## Finding the pressure at which Ga2TeSe (P-6m2) reaches a target volume per atom

At which pressure does the volume per atom of Ga2TeSe (P-6m2) reach 22.6 Å³, within 0.2 Å³? Calculations with LDA in CP2K 2026.2 answer this. Runs can only be done at 0, 2, 4 and 8 GPa. Nothing in between is available.

Starting at 0 GPa, the calculation returns 26.6 Å³. So far the result is too high. It is known that pressure lowers the volume per atom. This points to 2 GPa as the next setting, and it gives 25.1 Å³. Joining the last two results by a straight line gives about 5.3 GPa for the target. At 4 GPa, the nearest setting, the result is 24.1 Å³. A straight line through the two latest runs crosses the target at about 7.0 GPa. The run at 8 GPa, nearest to this, gives 22.7 Å³. The target of 22.6 Å³ is met within the tolerance, and the search finishes after four runs.